### Matching a target formation energy within crystals of three elements

Which of 14 crystals of three elements has a formation energy of −1.652 eV/atom, within 0.070 eV/atom? Formation energy is calculated one candidate at a time with PBEsol in GPAW. Each candidate with its known mean atomic mass:

```
candidate  structure  mean atomic mass (u)
CsKF2         P4/mmm                  52.5
CoAuSn2         Pmma                 123.3
LaZn2Pt3        Cmmm                 142.5
LuVHg           I4mm                 142.2
Cu5AuSn6        C2/m                 102.2
Ge2SnS3           Cm                  60.0
K2Cd2O3       P2_1/c                  50.1
Li3LaBi2       P-3m1                  96.3
Pt2BC2        I4/mmm                  85.0
Rb6Br4O         R-3c                  77.1
VIr3O6            R3                  72.4
LiMg3Au2       P-3m1                  79.0
MnNiO3            R3                  32.3
Zn3SbP          Pmm2                  69.8
```

Earlier results for crystals of three elements show that those with a higher mean atomic mass mostly have a higher formation energy. This guides the choice. Run 1 is LuVHg, with formation energy at 0.026 eV/atom. The result is too high, so Rb6Br4O follows, its mean atomic mass lower at 77.1 u. Result −1.648 eV/atom. It is within tolerance, so this is the crystal sought.